## Finding the right pressure for a chosen band gap in In2Ge2O7 (C2/m)

The task is to find the pressure at which In2Ge2O7 (C2/m) has a band gap of 2.837 eV, within 0.020 eV, using r2SCAN calculations in GPAW. Runs are possible at 0, 1.5, 3 and 6 GPa, and at no other settings.

Starting at 1.5 GPa, the calculation gives 2.789 eV. The value is below the target. With a single point the direction is unclear, so the next run is at 6 GPa, giving 2.982 eV. Going by a straight line through the last two runs, the target should be near 2.6 GPa. The nearest setting, 3 GPa, produces 2.869 eV. No available setting hits the target. Between the neighbouring settings 1.5 GPa and 3 GPa, the results bracket 2.837 eV without either being close enough. Of the pair, 3 GPa comes nearest, at 2.869 eV. Drawing a straight line between the two results suggests the target would be met at about 2.4 GPa.